To find the strain along [100] under uniaxial stress at which Sr2ZrRuO6 (I4/m) has a volume per atom of 13.29 Å³ (within 0.01 Å³), calculations were run with PBE using Quantum ESPRESSO. Calculations exist at 0, +0.5, +1 and +1.5 %. Settings in between were not run.

The search starts at +1.5 %, where the result is 13.35 Å³.
We know that stretching a crystal usually gives it more volume. With the value so far too high, the next run is placed at +1 %. It gives 13.32 Å³.
From a straight line through the last two points, the target lies at about +0.50 %. The run at +0.5 %, which is closest to that, gives 13.29 Å³.
That lies close enough to the target of 13.29 Å³, so no further runs are needed.